The strain normal to the plane of Ta2Nb3N5 (Cm) is to be brought to -1.166 %, within 0.100 %, by choosing the biaxial strain in the (001) plane. PBE calculations in VASP are used. Calculations are available only at -2, -1, +1 and +2 %.

The first run, at -1 %, gives 0.624 %.

So far the value was too high. The search moved to +2 % because a crystal that is stretched in a plane usually gets thinner across it. This run gave -1.121 %.

The value is within the tolerance of the target, so the search stopped.